Selecting a crystal by ionisation energy from films that contain mercury

Which of 12 films that contain mercury has an ionisation energy of 5.44 eV, within 0.03 eV? We calculate the ionisation energy for one candidate at a time with PBE in VASP. For each candidate, earlier calculations supply the mean nearest-neighbour distance, shown in the table that follows.

| candidate | crystal structure | film | mean nearest-neighbour distance (Å) |
|---|---|---|---|
| Zn2Cd2HgS5(11-20) | R3m | 4.1 Å | 2.379 |
| Zn3HgS4(010) | Cm | 5.9 Å | 2.326 |
| CdHgTeSe(11-20) | – | 9 Å, Te at the surface | 2.703 |
| Cd2HgSeS2(11-20) | P3m1 | 4.3 Å | 2.511 |
| CdHgAsI(11-20) | R3m | 6.9 Å | 2.619 |
| Cd4HgS5(100) | I-4m2 | 4.2 Å | 2.485 |
| ZnCdHgS3(010) | Cm | 4.1 Å | 2.351 |
| Cd3HgSe2S2(010) | Cm | 8.6 Å | 2.555 |
| ZnHgS2(11-20) | P3m1 | 4.0 Å | 2.326 |
| Hg3TeSe2(010) | Imm2 | 13.6 Å | 2.683 |
| Hg3TeSeS(11-20) | P3m1 | 8.9 Å | 2.609 |
| MgHgS2(11-20) | R3m | 6.2 Å | 2.433 |

The choice follows a trend in earlier results for films that contain mercury: where the mean nearest-neighbour distance is larger, the ionisation energy is mostly lower. First, we calculate Zn3HgS4(010) and obtain 6.07 eV. Since the value is too high, the next choice is Hg3TeSeS(11-20), with a larger mean nearest-neighbour distance of 2.609 Å. The calculation returns 5.29 eV. The last two results suggest, by a linear estimate, a mean nearest-neighbour distance of about 2.555 Å, so the next candidate is Cd3HgSe2S2(010) (2.555 Å). Its result is 5.79 eV. The search closes without a result after three runs. To reach 5.44 eV, the crystal needs mean nearest-neighbour distance between 2.555 Å and 2.609 Å, according to the results so far and the search rule. The untried candidates all fall outside that range. Of the computed crystals, Hg3TeSeS(11-20) gives the closest value, 5.29 eV.